Calculations with PBEsol in CP2K are used to find the pressure at which the lattice parameter b of Si2Ge5C3 (Cm) comes to 2.777 Å, within 0.003 Å. Runs are possible at 0, 4, 8 and 12 GPa, and not at any setting in between.

The result of the first run, at 12 GPa, is 2.756 Å. It is known that pressure usually shortens the lattice parameters. As the value obtained so far is too low, the search moves to 4 GPa, and the result there is 2.803 Å.

A straight line through the last two runs reaches the target at about 8.4 GPa. The nearest available setting is 8 GPa, which gives 2.779 Å. The result lies within the tolerance, and the search stops here.

For reference, all of these runs are collected in the following table in the order they were carried out.

| pressure (GPa) | b (Å) |
|---|---|
| 12 | 2.756 |
| 4 | 2.803 |
| 8 | 2.779 |